# Which strain along [010] under uniaxial stress sets the band gap of MgGeN2 (Pna2_1) to a given value

Target: band gap of MgGeN2 (Pna2_1) equal to 2.769 eV within 0.007 eV, varying strain along [010] under uniaxial stress. Method PBE, code CP2K 2026.2. The input structures are PBEsol-relaxed. Only 0, +1, +2 and +3 % can be run, and nothing in between.

The initial calculation at 0 % gives 2.861 eV.

Too high at the extreme setting means the remaining settings are all on one side. The next run uses +1 % and returns 2.818 eV.

From a linear estimate the target lies at about +2.1 %, so next is +2 %, the closest available. It gives 2.772 eV.

This meets the target within the tolerance. Total: three runs.

Each run mentioned above is listed below, in the order it was performed.

| strain (%) | band gap (eV) |
|---|---|
| 0 | 2.861 |
| 1 | 2.818 |
| 2 | 2.772 |